Target: a maximum zone-centre phonon frequency without LO shift of 315.0 cm⁻¹, within 20.0 cm⁻¹, among 12 crystals that contain tin. Each candidate is calculated in turn with PBE in SIESTA. Earlier calculations give the bulk modulus for every candidate, as listed below.

| candidate | structure | bulk modulus (GPa) |
|---|---|---|
| Sc2SnPbO6 | R-3 | 117.97 |
| K4SnTe4 | P-43m | 13.07 |
| MgSnN2 | P3m1 | 108.75 |
| CuSnP2 | I-42d | 70.58 |
| CuSn2 | fluorite | 66.22 |
| TiSnSe4 | Imma | 31.51 |
| Mg4GeSn | P4/mmm | 45.76 |
| LiMgPdSn | F-43m | 74.84 |
| SiSn3O8 | Immm | 175.26 |
| Li2MgSn | P4/mmm | 31.47 |
| LiMgPtSn | F-43m | 88.64 |
| CdSnS2 | R-3m | 62.33 |

Among crystals that contain tin, a higher bulk modulus has mostly gone with a higher maximum zone-centre phonon frequency without LO shift in earlier results, and the search uses this as a guide.

Starting with LiMgPtSn gives a maximum zone-centre phonon frequency without LO shift of 342.4 cm⁻¹. Next, LiMgPdSn, picked for its lower bulk modulus of 74.84 GPa because the last value was too high. It returns 359.9 cm⁻¹. LiMgPdSn goes against the rule of thumb, showing that bulk modulus does not fully determine the result. Further candidates follow. With the result too high, the search moves to CuSn2, whose bulk modulus is 66.22 GPa, a lower value. It yields 132.2 cm⁻¹. Next, CuSnP2, picked for its higher bulk modulus of 70.58 GPa because the last value was too low. It returns 317.4 cm⁻¹. That matches the target of 315.0 cm⁻¹, and the search ends after four runs.